At which pressure does HfSnO4 (R-3m) reach a lattice parameter c of 17.5293 Å, within 0.0200 Å? SevenNet-l3i5 calculations in SevenNet answer this. Runs are possible only at 0, 5, 10, 15 and 20 GPa.

The run at 0 GPa comes out at 18.1289 Å. The current value is too high. As pressure usually shortens the lattice parameters, 5 GPa is the setting to try next. It gives 17.8885 Å. Still short of the target, so the next run goes further, to 10 GPa, and gives 17.7119 Å. Drawing a straight line through the last two results gives roughly 15.2 GPa. The closest setting, 15 GPa, yields 17.5740 Å. Going on in the same direction, the run at 20 GPa gives 17.4609 Å. Result: no setting found. 17.5293 Å falls between the values for 15 GPa and 20 GPa. Closest: 15 GPa (17.5740 Å). Straight-line estimate: about 17.0 GPa.